The goal is a crystal with a volume per atom of 12.34 Å³. A deviation of up to 0.40 Å³ is accepted. There are 10 crystals that contain gadolinium to choose from. We calculate them one by one with PBE+U in VASP. Each candidate is listed below with its known mean atomic mass.

| candidate | mean atomic mass (u) |
|---|---|
| SmGdFe4Co13 (R3m) | 68.27 |
| Gd3GaNi2Pd6 (P6_3/mmc) | 108.11 |
| Gd6CdPd7 (R-3) | 128.63 |
| GdRu2GeB (Cmcm) | 88.57 |
| Gd3WCl3O6 (P6_3/m) | 65.99 |
| Gd2GaTc (P6_3cm) | 120.31 |
| Gd2Fe17C (C2/m) | 63.79 |
| GdY2MoB7 (Cmcm) | 46.06 |
| Rb5GdMo4O16 (P2/m) | 47.09 |
| Gd3Hg4Ge (I4/mcm) | 168.34 |

Earlier results for crystals that contain gadolinium show that those with a higher mean atomic mass mostly have a larger volume per atom. This guides the choice of candidate.

The search begins with Gd3GaNi2Pd6, which gives a volume per atom of 17.87 Å³. Too high. The next candidate should have a lower mean atomic mass. Gd2Fe17C, at 63.79 u, gives 13.18 Å³. A linear estimate from the last two results points to a mean atomic mass near 55.85 u. The closest remaining candidate is Rb5GdMo4O16 (47.09 u). Its result is 18.90 Å³. The result for Rb5GdMo4O16 moved away from the target. This goes against the rule of thumb. So the mean atomic mass is not all that counts. The search goes on. Since the result is too high, GdY2MoB7 comes next. Its mean atomic mass of 46.06 u is lower. The calculation gives 12.07 Å³. This meets the target of 12.34 Å³, so the search ends here.